# Biaxial strain in the (001) plane needed for the target density of Sr2ZrSnO6 (P4/m)

Using PBEsol in GPAW 26.7.0, we search for the biaxial strain in the (001) plane at which the density of Sr2ZrSnO6 (P4/m) equals 6.01 g/cm³ within 0.01 g/cm³. The available settings are limited to -1, 0, +1 and +2 %.

At 0 %, the first run gives 5.93 g/cm³.

It is known that stretching a crystal usually lowers its density. With the value too low, the next setting is -1 %, and it gives 6.01 g/cm³. The result meets the target of 6.01 g/cm³ within tolerance, and the search is complete.